The task was to find the biaxial strain in its plane at which the ionisation energy of ZrHfSe4 (single layer) reached 5.39 eV, within 0.01 eV. This was determined with PBE calculations in GPAW with local orbitals. The geometries used were taken from prior relaxations with PBEsol. No runs could be made outside the settings 0, +0.8, +1.6 and +2.4 %.

The search started at +1.6 %, which gave 5.56 eV. This was too high. With only one run, the direction was not yet known, so a second run was made at +2.4 %. It gave 5.64 eV. A straight-line estimate through the last two results gave roughly −0.10 %. Rounded to the nearest available setting, 0 %, this yielded 5.40 eV. The tolerance was met, and the search ended here.